This section looks for the share of Ca replaced by Ba at which Ca3SbN (Pm-3m) has a density of 4.58 g/cm³. A deviation of 0.09 g/cm³ is allowed. The calculations use MACE-MPA-0+D3(BJ) in MACE. Results can be computed for 0, 33.3, 66.7, 83.3 and 100 %, but not for any other setting.

The first run, at 100 %, gives 5.61 g/cm³.
A value above the target at the end of the range leaves only one direction open. The run with 66.7 % comes next and gives 5.10 g/cm³.
I drew a straight line through the last two results. It meets the target at about 33 %. The nearest setting is 33.3 %, which gives 4.55 g/cm³.
The result matches 4.58 g/cm³ within the tolerance. So the search stops after three runs.